**A search over the shear strain between [100] and [001] for a given minimum direct gap of SiGe7Sn2C10 (C2)**

We wanted to find the shear strain between [100] and [001] at which the minimum direct gap of SiGe7Sn2C10 (C2) came to 1.457 eV, within 0.004 eV, and answered this with PBE+D3(BJ) calculations in CP2K 2026.2. All crystal structures had been relaxed beforehand with PBE. Calculations were limited to the settings 0, +0.75, +1.5 and +2.25 %.

The search started with a run at +1.5 %, which gave 1.422 eV. As the first value was too low and its trend unknown, a second run was made at +0.75 %, which gave 1.456 eV. This was within the tolerance of the target, and the search ended after two runs.